This entry looks for the biaxial strain in the (001) plane at which IrW (Pmma) has a volume per atom of 15.021 Å³, within 0.020 Å³. The runs use PBE in SIESTA. The choice of setting is limited to -0.75, 0, +0.75 and +1.5 %.

The first run, at +1.5 %, gives 15.488 Å³. So far the result is too high. Since stretching a crystal usually gives it more volume, the search moves to 0 %. The value there is 15.178 Å³. By a straight line through the last two results, the target lies at about -0.76 %. -0.75 % is the nearest setting that can be used. It gives 15.025 Å³. This is within the tolerance of the target. The search ends.